The question is which pressure brings the volume per atom of Al5GaAs3P3 (P3m1) to 20.63 Å³ within 0.05 Å³. I calculate this with PBEsol in Quantum ESPRESSO. I could only run the calculations at 0, 1, 2 and 4 GPa.

At 0 GPa, the first result is 21.60 Å³. The last result was too high. Since pressure lowers the volume per atom, the target lies toward 1 GPa, and that run gave 21.32 Å³. Drawing a straight line through the last two results, I expect the target at about 3.5 GPa. At 4 GPa, the nearest setting, I get 20.61 Å³. That is close enough to the target of 20.63 Å³, and the search ends here.

For reference, here are all of these runs in the order in which I carried them out.

<table>
<tr><th>pressure (GPa)</th><th>volume per atom (Å³)</th></tr>
<tr><td>0</td><td>21.60</td></tr>
<tr><td>1</td><td>21.32</td></tr>
<tr><td>4</td><td>20.61</td></tr>
</table>